For MoSiGe (Cmcm), we search for the thickness of a film with (001) faces that gives a density of states near the Fermi level of 0.745 states/eV per atom, within 0.006 states/eV per atom. Each run uses PBE in GPAW. We pick the answer from 4.6, 7, 9.3 and 11.6 Å, because those are the only settings we can run.

We start at 4.6 Å and get 0.760 states/eV per atom. We begin at the edge of the range and get a value that is too high. This leaves one direction open, so we continue with 9.3 Å and obtain 0.616 states/eV per atom. We take 7 Å next, as the target lies between the values at 4.6 Å and 9.3 Å. This run gives 0.745 states/eV per atom. This meets the target of 0.745 states/eV per atom within the tolerance, which ends the search after three runs.

For reference, the next table shows each run from this page in the order in which it was made.

| thickness (Å) | DOS within 0.2 eV of the Fermi level (states/eV per atom) |
|---|---|
| 4.6 | 0.760 |
| 9.3 | 0.616 |
| 7 | 0.745 |